### On the share of Zr replaced by V required for a given volume per atom of ZrN (rock salt)

The aim is to find the share of Zr replaced by V at which the volume per atom of ZrN (rock salt) equals 9.25 Å³, within a tolerance of 0.20 Å³. The calculations use r2SCAN in VASP. The set of settings at which calculations were possible is limited to 0, 25, 50, 75 and 100 %.

Calculated at 25 %, the value is 11.59 Å³. Being too high, the first value calls for a second run, since the appropriate direction cannot be inferred from one result. At 50 %, the value is 10.94 Å³. The value approached the target without reaching it, so the setting is taken further, to 75 %, where the result is 9.68 Å³. Since the last step fell short, the next run proceeds further in the same direction, to 100 %. It gives 8.65 Å³. Between the adjacent settings 75 % and 100 % the result passes the target of 9.25 Å³, but neither lies within the tolerance. The nearest result is that of 75 %, namely 9.68 Å³. By linear interpolation, the target would be reached at about 85 %.